Which of 13 crystals of space group I-4 that contain phosphorus has a longitudinal speed of sound of 5.8 km/s, within 0.1 km/s? We calculate the longitudinal speed of sound one candidate at a time with PBEsol in VASP. Earlier calculations provide the following volumes per atom for the candidates.

```json
[
  {"candidate": "Ga4InSb4P", "volume per atom (Å³)": 27.61},
  {"candidate": "Cd2SiGeP4", "volume per atom (Å³)": 21.55},
  {"candidate": "Al4Sb2AsP", "volume per atom (Å³)": 25.17},
  {"candidate": "Al5AsP4", "volume per atom (Å³)": 20.93},
  {"candidate": "BPSe4", "volume per atom (Å³)": 22.32},
  {"candidate": "Cd2SnPbP4", "volume per atom (Å³)": 25.82},
  {"candidate": "Be2SiSnP4", "volume per atom (Å³)": 17.96},
  {"candidate": "Cd2SiSnP4", "volume per atom (Å³)": 22.95},
  {"candidate": "Zn2GaPN4", "volume per atom (Å³)": 10.57},
  {"candidate": "ScPO4", "volume per atom (Å³)": 21.67},
  {"candidate": "Be2GeSnP4", "volume per atom (Å³)": 18.38},
  {"candidate": "BPO4", "volume per atom (Å³)": 10.69},
  {"candidate": "Na2CuPS4", "volume per atom (Å³)": 20.44}
]
```

We are guided by a trend from earlier results for crystals of space group I-4 that contain phosphorus: a larger volume per atom mostly comes with a lower longitudinal speed of sound.

The first result, for BPSe4, is 3.6 km/s. The value is too low, and Zn2GaPN4, having a smaller volume per atom of 10.57 Å³, is therefore examined. It gives 7.7 km/s. By a linear estimate the target lies at a volume per atom of about 16.02 Å³. Be2SiSnP4 (17.96 Å³) is the nearest candidate left and gives 7.0 km/s. The result is above the target. Next is ScPO4, with a larger volume per atom of 21.67 Å³, giving 6.6 km/s. The search closes here with no crystal found. Based on the results and the search rule, the wanted crystal should have a volume per atom between 21.67 Å³ and 22.32 Å³. No remaining candidate lies there, and the nearest value came from ScPO4, with 6.6 km/s.